Task: find the strain along [11-20] under uniaxial stress that gives Co4Si3Ge (R3) a density of 7.566 g/cm³, within 0.005 g/cm³. The answer comes from MACE-MPA-0+D3(BJ) calculations done in MACE. A run can be set up at -1, 0, +1 and +2 %, but not at any other setting.

The first setting is 0 %, and it gives 7.537 g/cm³. So far the result is too low. It is known that stretching a crystal usually lowers its density. This points to -1 % as the next setting, which gives 7.568 g/cm³. This is within the tolerance. The search is complete. An interpolation between the runs puts exactly 7.566 g/cm³ at about -0.94 %.